Finding the biaxial strain in the (0001) plane that gives GaAlN2 (P3m1) a desired density

The question addressed here is at which biaxial strain in the (0001) plane the density of GaAlN2 (P3m1) reaches 4.847 g/cm³, within 0.020 g/cm³, and it is answered by PBE calculations in VASP. Calculations are available only at -3, -1.5, 0, +1.5 and +3 %, so the answer can be given only in terms of these settings.

The first run, at 0 %, gives 4.625 g/cm³. The present value is too low. Given that stretching a crystal usually lowers its density, the appropriate step is towards -3 %, and the run at that setting returned 4.846 g/cm³. This falls within the tolerance around the target of 4.847 g/cm³, so the search closes after two runs.